The question is this. At which strain along [001] under uniaxial stress does the mean nearest-neighbour distance of Hf2Sn2SeS7 (Cm) reach 2.558 Å, within 0.001 Å? We answer it with calculations using r2SCAN in VASP 6.6.1. Only a fixed set of settings can be run: 0, +1, +2 and +3 %.

The first run, at 0 %, gives 2.553 Å. Here the result is too low. Since stretching a crystal usually moves its atoms apart, we can tell where to look rather than guess. The next run uses +2 %, and it yields 2.563 Å.

A linear estimate from the last two runs puts the target at about +1.0 %. The closest setting we can use is +1 %, and it gives 2.558 Å. This meets the target of 2.558 Å within the tolerance. The search took three runs.

The table below lists every run described above, in the order in which it was made.

```
strain (%)  mean nearest-neighbour distance (Å)
0                                         2.553
2                                         2.563
1                                         2.558
```